Finding a crystal with a set volume per atom among crystals of four elements

The task is to find which of 14 crystals of four elements has a volume per atom of 27.341 Å³, within 0.500 Å³. The volume per atom is calculated one candidate at a time with SevenNet-0 in SevenNet.

What we did know from the start is the mean atomic mass of each crystal:

| candidate | structure | mean atomic mass (u) |
|---|---|---|
| AlInCu2O4 | P2/m | 41.61 |
| NbAlMoC | P-6m2 | 56.96 |
| V2Fe2BiSb | P-4m2 | 90.72 |
| TaNbAg2O6 | C2 | 58.56 |
| Cs2Ga2SO3 | R-3m | 60.67 |
| ZrHfRe2Si2 | Amm2 | 116.38 |
| GeSn3TeS7 | R3m | 65.06 |
| Y2TaAs3O | Immm | 85.65 |
| LaTiNO2 | Pmma | 46.56 |
| Sr2TaBiO6 | R-3 | 66.12 |
| MnCoNi5Cu | Pmmm | 58.86 |
| MgHg3SeS3 | Pm | 100.15 |
| ZrHfTi2Se8 | C222 | 83.10 |
| SrLi2Ta2O7 | I4/mmm | 47.95 |

Among crystals of four elements, a higher mean atomic mass has mostly gone with a larger volume per atom in earlier results. I used that to guide the choice.

The first candidate is Cs2Ga2SO3, and its volume per atom comes out at 22.645 Å³.

The result is below the target. I therefore moved to a crystal with a higher mean atomic mass, namely ZrHfTi2Se8 (83.10 u), which gives 25.392 Å³.

From a linear estimate based on the last two results, a mean atomic mass of about 99.01 u is needed. Among the remaining crystals MgHg3SeS3, at 100.15 u, is nearest to that. It gives 26.998 Å³.

That is close enough to 27.341 Å³, so the search stops with this crystal.